Problem: at which strain along [100] under uniaxial stress does the maximum zone-centre phonon frequency without LO shift of Al2SbP (P-4m2) reach 378.9 cm⁻¹, within 0.8 cm⁻¹? We answer this with calculations using PET-OMat-S in UPET. The allowed settings are -2.4, -1.2, 0, +1.2 and +2.4 %, and no others.

A first calculation at +1.2 % yields 370.4 cm⁻¹. The value falls short of the target. We do not yet know the direction of change, so a second run is made at +2.4 %. The result is 369.9 cm⁻¹.

Going that way made things worse. So we go the other way, to -1.2 %, and obtain 378.5 cm⁻¹. The tolerance is met. The search took three runs.